We sought the pressure at which the minimum direct gap of BaIBr (half-Heusler) reaches 4.373 eV, within 0.009 eV, using r2SCAN calculations in VASP 6.6.1. Within this study, runs can be made at 0, 2, 4 and 8 GPa and at no other setting.

At 0 GPa, the initial calculation yields 4.556 eV.

2 GPa was tried next, because the first run, made at the end of the range of settings, gave a value that was too high and left candidates on one side only. It gave 4.509 eV.

From a straight line through the two most recent points, the target lies at roughly 7.8 GPa. At 8 GPa, the closest setting available, we obtain 4.367 eV.

Since this result is within the tolerance, no further runs were needed. In total, the search took three runs.